Goal: the biaxial strain in the (001) plane at which the density of MgCd2Se2S (Imm2) reaches 4.62 g/cm³, within 0.01 g/cm³. Calculations use AM05 in VASP. The available settings are -3.6, -2.4, -1.2 and 0 %. No others can be run.

Starting point: 0 %. Result: 4.58 g/cm³.

Current value: too low. Since stretching a crystal usually lowers its density, the search moves toward -1.2 %. The run at -1.2 % gives 4.62 g/cm³.

This lies within the tolerance. The search ends.